Among 10 crystals that contain sulfur, I looked for one with a minimum direct gap of 2.630 eV to within 0.040 eV, running r2SCAN0 in VASP on one candidate after the other. All geometries come from an earlier relaxation with PBEsol.

Every candidate has a known mean atomic mass, shown in the following table.

```
candidate             mean atomic mass (u)
ZrS2 (Pca2_1)                           52
CdS (wurtzite)                          72
Mg2TeS (P3m1)                           52
MgSO4 (Cmcm)                            20
ZnCd2Hg2S5 (Imm2)                       85
AlCuTeS (I2_12_12_1)                    63
Mg2HgTe2S (P3m1)                        89
CdPbS2 (R-3m)                           96
Na3LiS4 (P3m1)                          26
Ga2AgAuS4 (P222_1)                      72
```

In earlier results for crystals that contain sulfur, the mean atomic mass and the minimum direct gap mostly move in opposite directions. A higher mean atomic mass therefore points to a smaller minimum direct gap, and that guides the choice.

For Ga2AgAuS4, the first candidate, the result is 2.387 eV. The last result lies below the target. Going to a lower mean atomic mass, the choice is AlCuTeS with 63 u, giving 2.628 eV. That matches the target within the tolerance, so the search stops with this crystal.